Calculations with r2SCAN in VASP 6.6.1 are used to find out which strain along [0001] under uniaxial stress brings the mean nearest-neighbour distance of Ti3V2N5 (R-3m) to 2.099 Å, to within 0.001 Å. Calculations can only be carried out at the following settings: 0, +1, +2 and +3 %.

A first run is made at +1 %, and it gives 2.091 Å.

The current result is too low. From physics it is known that stretching a crystal usually moves its atoms apart. Following this, the next run used +3 % and gave 2.099 Å.

This meets the target of 2.099 Å within the tolerance, and the search ends.